## Pressure needed to reach a target lattice parameter a for Ge2Sn2TeSe2S (Pm)

Sought here is the pressure that gives Ge2Sn2TeSe2S (Pm) a lattice parameter a of 4.58 Å within 0.01 Å. The values come from rev-vdW-DF2 in VASP 6.6.1. At settings other than 0, 1.5, 3 and 4.5 GPa, no runs can be done.

A first calculation at 3 GPa returns 4.40 Å. It is known that pressure usually shortens the lattice parameters. With the current value too low, that points to 0 GPa, and the run there gives 4.58 Å. The target of 4.58 Å is met within the tolerance, and the search is complete after two runs.